We search 8 films that contain sodium for one with an ionisation energy of 5.98 eV, within 0.10 eV, and calculate the ionisation energy with PBEsol in VASP for one candidate at a time. All structures have already been relaxed with PBE, and we use them as they are. Earlier calculations provide the band gap of each candidate, listed below.

| candidate | crystal structure | film | band gap (eV) |
|---|---|---|---|
| NaLiAl2S4(11-20) | P3m1 | 9.6 Å | 2.253 |
| NaS(10-10) | P-62m | 17.7 Å | 0.278 |
| NaSrP(10-10) | P-62m | 13.3 Å | 0.573 |
| Na5I2Cl3(100) | C2/m | 18.4 Å | 3.450 |
| Na2S(010) | Pnma | 6.5 Å | 1.801 |
| RbNaTiF6(110) | F-43m | 9.0 Å | 4.148 |
| Na3ICl2(11-20) | P-3m1 | 8.5 Å | 3.362 |
| NaMgAs(001) | P4/nmm | 14.4 Å | 0.969 |

For films that contain sodium, earlier results show that the ionisation energy mostly rises with the band gap, with a larger band gap giving a higher ionisation energy. This steers the search.

For Na2S(010), the first candidate, we get 4.14 eV. The last value lies below the target, so the next candidate needs a larger band gap. We choose Na3ICl2(11-20) (3.362 eV), which gives 5.67 eV. A linear estimate from the last two results suggests a band gap of roughly 3.678 eV. The closest remaining candidate is Na5I2Cl3(100), with 3.450 eV, whose calculation yielded 6.58 eV. After three runs, the search stops here. The results point to a band gap between 3.362 eV and 3.450 eV for the wanted crystal, yet no untried candidate lies in that interval. The nearest value comes from Na3ICl2(11-20), with 5.67 eV.